Our question is which of 9 crystals that contain aluminium has an elastic constant C11 of 69 GPa, allowing a tolerance of 10 GPa. We calculate the elastic constant C11 with CHGNet 0.3.0 in the chgnet package, one candidate after another.

The table below lists the mean nearest-neighbour distance of all candidates, taken from calculations done earlier.

| candidate | mean nearest-neighbour distance (Å) |
|---|---|
| Al2O3 (R-3) | 1.8684 |
| La2AlRuO6 (P4/mmm) | 2.0722 |
| GaAlSb2 (P-4m2) | 2.6828 |
| La2ScAlO6 (P4/mmm) | 2.0872 |
| Al2CuO4 (spinel) | 1.9340 |
| Mg3Al (Cu3Au type) | 3.0894 |
| DyAl2 (cubic Laves) | 2.9411 |
| LaScAlBiO6 (R3) | 2.0441 |
| K2NaAlF6 (Fm-3m) | 2.1007 |

Earlier results for crystals that contain aluminium show that those with a larger mean nearest-neighbour distance mostly have a lower elastic constant C11, and we can use this to guide our choice.

For GaAlSb2, the first candidate, the result is 50 GPa.

This is too low, so we next try a crystal with a smaller mean nearest-neighbour distance: La2ScAlO6, whose mean nearest-neighbour distance is 2.0872 Å. It gives 294 GPa.

Since the result is too high, the next candidate should have a larger mean nearest-neighbour distance. K2NaAlF6, at 2.1007 Å, gives 73 GPa.

That is close enough to 69 GPa, which makes this crystal the one we wanted. We needed three runs to find it.